Finding a crystal with a chosen formation energy among crystals that contain yttrium

In this exercise we search among 12 crystals that contain yttrium for one whose formation energy is -0.5056 eV/atom within 0.0800 eV/atom. Each candidate is calculated in turn with r2SCAN in GPAW 26.7.0. The table below gives the mean atomic mass of each candidate, which is known in advance.

| candidate | structure | mean atomic mass (u) |
|---|---|---|
| YScN2 | P4/nmm | 40.5 |
| LaYRu6B4 | P6/mmm | 73.1 |
| YScTaNbO8 | P2 | 44.6 |
| YSc2InN4 | P4mm | 43.7 |
| YSc2Al3N6 | Cm | 28.7 |
| YNbPb2O6 | P4/mmm | 69.2 |
| Y3Sc2Al3N8 | Cm | 34.4 |
| YPd2Sb2 | P4/nmm | 109.1 |
| LuYZnOs | F-43m | 129.9 |
| YScInN3 | Pm | 48.5 |
| Y2Mg3Cd5 | Amm2 | 81.3 |
| Y3InN4 | C2/c | 54.7 |

To guide the choice, we use what earlier results for crystals that contain yttrium show, namely that a higher mean atomic mass usually comes with a higher formation energy.

For Y2Mg3Cd5, our first candidate, the result is -0.1209 eV/atom.

Since the result is too high, we choose YNbPb2O6, whose mean atomic mass of 69.2 u is lower. The calculation gives -2.3390 eV/atom.

If the last two results are joined by a straight line, the target falls at a mean atomic mass of about 79.2 u. The remaining candidate closest to this is LaYRu6B4, with 73.1 u, and we find -0.4584 eV/atom.

The result meets the condition, so this is the crystal sought, found after three runs.